To determine the strain along [11-20] under uniaxial stress at which Ga2InN3 (P6_3mc) attains a band gap of 0.49 eV, within 0.01 eV, a series of PBEsol calculations was carried out in VASP. Only the settings 0, +1, +2 and +3 % can be examined, as the runs are restricted to these values.

At 0 %, the initial run yields 0.56 eV. With the first run placed at one end of the range of settings and its result too high, the remaining candidates all lay on one side, and the following run, at +1 %, gave 0.52 eV.

A straight line through the last two results reaches the target at about +1.8 %. The nearest available setting is +2 %, which gives 0.49 eV. That result falls within the tolerance, which brought the search to an end.